# Finding the pressure that gives Sr2TiSnO6 (Fm-3m) a desired lattice parameter a

We ask at which pressure the lattice parameter a of Sr2TiSnO6 (Fm-3m) reaches 7.992 Å, within 0.010 Å, and answer this with PBE calculations in SIESTA 5.4.2. Runs are available at 0, 5, 10 and 15 GPa and at no other settings.

Our first calculation was done at 10 GPa. It yields 7.920 Å. The value so far is too low. Since pressure usually shortens the lattice parameters, the next run moved to 0 GPa, which gave 8.068 Å. The linear estimate based on the last two runs is about 5.1 GPa. Running at 5 GPa, the nearest setting on offer, gives 7.989 Å. This is within the tolerance of the target value, so the search ends here after three runs.